This memo tracks a search: for WSiGe (P4/nmm), what thickness of a film with (100) faces brings the mean nearest-neighbour distance to 2.5726 Å within 0.0006 Å? Each run uses PET-MAD-S 1.6 in UPET 0.3.1. The settings available for runs are 6.5, 8.1, 9.8 and 11.4 Å, and only those.

At 6.5 Å, the first result is 2.5602 Å.

Run one was already at the end of the range, and the value was too low. That leaves one direction to go, so the next run used 9.8 Å. Result: 2.5723 Å.

That is inside the tolerance, so the search stops here after two runs.